We determine the biaxial strain in the (100) plane at which HfO2 (P4_2/nmc) has an in-plane stress of -9.20 GPa. The tolerance is 0.70 GPa. Calculations use HSE06 as implemented in VASP. Calculations are available only at -2.4, -1.2, +1.2 and +2.4 %.

We start at +1.2 %. This gives 3.41 GPa. The result to date is too high. The next step follows from the fact that more stretching needs more tensile stress. Setting -2.4 % gives -8.78 GPa. The target, -9.20 GPa, is thus met within the tolerance. In total the search took two runs.